Here the onset of strong absorption of FeSi (P2_13) should come out at 0.987 eV, within 0.001 eV. The unknown is the biaxial strain in the (110) plane. We search for it with mBJ runs in VASP. The structures were relaxed beforehand with HSE06. The available settings are -4.5, -3, -1.5 and 0 %. No others can be run.

To begin, we take -3 %. This yields 0.953 eV.
This falls short of the target. One result alone does not show the direction, so the next run is at -1.5 %. It returns 0.987 eV.
This is within the tolerance, so the search ends.